Maximum zone-centre phonon frequency without LO shift across crystals that contain silicon: searching for a target value

We have 11 crystals that contain silicon and want the one whose maximum zone-centre phonon frequency without LO shift is 834 cm⁻¹, give or take 30 cm⁻¹. Each candidate is calculated separately with PBEsol in Quantum ESPRESSO.

Previous calculations have already provided the mean nearest-neighbour distance of all candidates, as shown here:

```
candidate     structure  mean nearest-neighbour distance (Å)
SiGe3             P-4m2                                2.417
Cu2HgSiS4         I-42m                                2.233
TaSiAs           P4/nmm                                2.596
KSrSiO3F          P-6m2                                1.960
PtMoSi     half-Heusler                                2.537
Si2SnO6              C2                                1.659
SiGe2PbO8          Cmmm                                1.872
SiC            wurtzite                                1.883
Li2SiO3          Cmc2_1                                1.725
LiCu2Si         Heusler                                2.454
TaIrSi     half-Heusler                                2.552
```

For crystals that contain silicon, previous results suggest that the mean nearest-neighbour distance and the maximum zone-centre phonon frequency without LO shift tend to move in opposite directions. So a candidate with a larger mean nearest-neighbour distance is likely to have a lower maximum zone-centre phonon frequency without LO shift. I started with Si2SnO6, which gives 1059 cm⁻¹. To bring the value down, the next candidate needs a larger mean nearest-neighbour distance. That is SiC, with 1.883 Å, which gives 828 cm⁻¹. So this crystal is the one, found after two runs.